### The minimum direct gap of Sr2HfSnO6 (C2/m) as a function of pressure

At which pressure does the minimum direct gap of Sr2HfSnO6 (C2/m) come to 4.14 eV, within 0.01 eV? We answer this with PBE calculations in GPAW. Runs are available at 0, 1.5, 3 and 4.5 GPa and at no other setting.

The first run, at 4.5 GPa, gives 4.23 eV.

With the first run at an end setting already too high, the search continues in the one direction left open. It tries 1.5 GPa and obtains 4.05 eV.

The last two runs define a straight line that hits the target at about 3.0 GPa. We calculate at the nearest available setting, 3 GPa, which gives 4.14 eV.

The result lies within the tolerance, which ends the search after three runs.